**Solving for the strain along [001] under uniaxial stress at which Sn (diamond) reaches a target mean nearest-neighbour distance**

We seek the strain along [001] under uniaxial stress at which Sn (diamond) has a mean nearest-neighbour distance of 2.8469 Å, within 0.0004 Å. The calculations use r2SCAN in VASP. The available settings are -0.8, 0, +0.8 and +1.6 %. No others can be used.

At 0 %, the first run yields 2.8442 Å. The value so far is too low. We know that stretching a crystal usually moves its atoms apart. The next setting is therefore +1.6 %. It gives 2.8498 Å. Draw a straight line through the last two points. It meets the target near +0.77 %. At +0.8 %, the closest setting, we get 2.8468 Å. This is within the tolerance. The search ends.